Share of C replaced by Si required for a specified volume per atom in C (diamond)

Objective: find the share of C replaced by Si at which the volume per atom of C (diamond) reaches 5.81 Å³, within 0.70 Å³. Method: PBEsol calculations in VASP. Only the settings 0, 25, 50, 87.5 and 100 % can be run.

Starting at 25 %, the calculation gives 7.95 Å³. The value is too high, and the direction of change is not yet known. A second run at 50 % gives 10.35 Å³. The last two runs, joined by a straight line, give an estimate of about 3 %. The next run is at 0 %, the nearest setting available, and gives 5.62 Å³. This satisfies the tolerance, so no further runs are needed. Total: three runs.